The aim is to determine the share of Pb replaced by Hg for which SnPb3S4 (Cmmm) attains a mean nearest-neighbour distance of 2.8341 Å, within a tolerance of 0.0090 Å. The calculations are carried out in VASP 6.6.1 with PBEsol. Calculations are available only at the following settings: 0, 33.3, 66.7 and 100 %.

Starting at 100 %, the value obtained is 2.7355 Å. At the extreme setting used first, the value was too low. This leaves only the settings on one side to be tried. The run at 66.7 % gives 2.7868 Å. The straight line defined by the last two runs meets the target at approximately 36 %. The next run is therefore made at 33.3 %, the nearest available setting, giving 2.8368 Å. The deviation from the target is within the tolerance, and the search stops here.